Target: a density of 11.45 g/cm³, within 0.20 g/cm³, among 16 crystals that contain oxygen. Candidates are computed in turn with PBEsol in VASP 6.6.1.

Each candidate's mean atomic mass is known beforehand and listed below.

```
candidate         structure  mean atomic mass (u)
Li2NbVO6               P4/m                 25.37
BaSrTi2O6                Pm                 41.67
Au2SnCO                Amm2                108.13
Ba2NbBiO6              I4/m                 67.25
WTeO6                  P4mm                 50.93
LaScAl2O6                R3                 33.38
TaInO2                 R-3m                 81.94
MgPbO3     cubic perovskite                 55.90
Rb2PbO2          P2_12_12_1                 82.03
Ca2ScNbO6              I4/m                 31.40
La4GaAgO8              C2/m                 61.52
ZnSn5O6               P-3m1                 62.91
TaTlO3                Fd-3m                 86.67
TiC2O6                   C2                 18.65
MgZnSn2O4                Pm                 48.89
SnSiO3                  R32                 38.96
```

Since a higher mean atomic mass has mostly meant a higher density for crystals that contain oxygen in earlier results, the next candidate is picked by its mean atomic mass. First candidate: BaSrTi2O6, with a density of 5.62 g/cm³. To go up, the next choice is Au2SnCO, whose mean atomic mass of 108.13 u is higher. It gives 11.35 g/cm³. The result meets the target of 11.45 g/cm³, which ends the search with this crystal.